We are looking for a crystal among 9 crystals of space group C2 whose longitudinal speed of sound is 5.18 km/s to within 0.10 km/s. The longitudinal speed of sound is calculated for one candidate after another, using MACE-MPA-0 in MACE. To guide the search, we can use the mean atomic mass of each candidate, which is already known and given in the table.

```
candidate      mean atomic mass (u)
ZnAg2SiSe2S2                  66.41
LaYSi2O7                      36.00
Na3Al2AgB2S8                  31.81
LaLuTa2O8                     66.98
NaAl2Ag3B2S8                  42.42
Na2AlInSi4O12                 24.61
Ga5Sb3N2                      74.19
YScSi2O7                      27.46
Li4ZrTiO6                     21.90
```

To choose among the candidates, we relied on a trend seen in earlier results for crystals of space group C2: a higher mean atomic mass mostly goes with a lower longitudinal speed of sound.

We start with LaYSi2O7. Its longitudinal speed of sound is 6.57 km/s. That lies above the target, so we move to ZnAg2SiSe2S2, which has a higher mean atomic mass of 66.41 u. The calculation gives 3.90 km/s. That lies below the target, so we move to NaAl2Ag3B2S8, which has a lower mean atomic mass of 42.42 u. The calculation gives 5.14 km/s. That matches the target of 5.18 km/s, and so this crystal is the one sought. The search took three runs in total.